# Finding the pressure that gives Ag (fcc) a chosen mean nearest-neighbour distance

We want to find the pressure at which Ag (fcc) has a mean nearest-neighbour distance of 2.84 Å, with a tolerance of 0.01 Å. To do this, we run r2SCAN calculations in VASP 6.6.1 at several settings. The calculations can only be run at the following settings: 0, 3, 6, 9 and 12 GPa.

We begin at 0 GPa and obtain 2.90 Å.
The result so far is too high. Since pressure usually brings the atoms closer together, the next setting should lie on the side that corrects this, so we ran 3 GPa, which gave 2.88 Å.
Assuming the result changes linearly through the last two runs, the target lies at about 9.0 GPa. Using the nearest possible setting, 9 GPa, we obtain 2.84 Å.
This meets the target within the tolerance, and the search stops here. All together, three runs were made.